For TeI4 (I4_1/amd) I look for the strain along [001] under uniaxial stress that brings the volume per atom to 42.16 Å³ within 0.03 Å³. The runs are rev-vdW-DF2 calculations done in VASP 6.6.1. I can only run calculations at the following settings: 0, +0.75, +1.5 and +2.25 %.

At 0 % the result is 41.67 Å³. The value so far is too low. Since stretching a crystal usually gives it more volume, I move to +1.5 %, which gives 42.00 Å³. The linear estimate through the last two points is +2.23 %. Taking the nearest available setting, +2.25 %, I obtain 42.18 Å³. The result falls inside the tolerance, and I stop the search at this point.